Finding the biaxial strain in the (001) plane at which Cs2AgSbCl6 (Fm-3m) reaches a target volume per atom

The aim was to find the biaxial strain in the (001) plane that brings the volume per atom of Cs2AgSbCl6 (Fm-3m) to 29.0 Å³, within a tolerance of 0.1 Å³, on the basis of PBEsol calculations carried out in VASP 6.6.1. Runs can be carried out only at -1.5, 0, +1.5 and +3 %, with no intermediate settings.

A first calculation at 0 % gives a value of 29.5 Å³. So far the value is too high. It is known that stretching a crystal usually gives it more volume, and the search therefore continues with -1.5 %, for which we obtain 29.0 Å³. This agrees with the target of 29.0 Å³ within the tolerance, and the search therefore ends here.